For LaScO3 (R-3c), we look for the pressure at which the lattice parameter c comes to 13.710 Å within 0.010 Å. All runs use SCAN and are done in VASP. Runs can be done at 0, 2, 4 and 6 GPa, but not at any setting in between or beyond.

We start at 2 GPa and get 13.787 Å. Physics helps here: pressure usually shortens the lattice parameters. As the current value is too high, we move to 4 GPa. The result is 13.713 Å. That falls close enough to 13.710 Å, and the search is done.